Calculations with PET-OMAD-S+D3(BJ) in UPET 0.3.1 were used to find which of 10 crystals that contain chlorine has a formation energy of -1.658 eV/atom, within 0.060 eV/atom. We calculated one candidate at a time.

For each candidate, the mean nearest-neighbour distance has been calculated previously. The values are collected below.

| candidate | mean nearest-neighbour distance (Å) |
|---|---|
| BaCl2 (CdI2 type) | 3.03 |
| LiCl (wurtzite) | 2.32 |
| Cu4Br3Cl (P-43m) | 2.31 |
| CsRbAgSbCl6 (F-43m) | 2.81 |
| CsRbSn2Cl6 (P4/mmm) | 2.94 |
| Zn2BrCl3 (P-6m2) | 2.36 |
| SiSnPb2Cl12 (C2) | 2.40 |
| KYCd2Cl8 (Cm) | 2.59 |
| K2ICl (C2/m) | 3.17 |
| BeCl2 (fluorite) | 2.53 |

Among crystals that contain chlorine, a larger mean nearest-neighbour distance mostly goes with a lower formation energy, according to earlier results. We use this to guide the search.

For the first candidate, SiSnPb2Cl12, the formation energy came out as -1.136 eV/atom. The value was too high. The next candidate, KYCd2Cl8, has a larger mean nearest-neighbour distance of 2.59 Å, and it gave -1.648 eV/atom. It is therefore the crystal that was looked for. The search required two runs.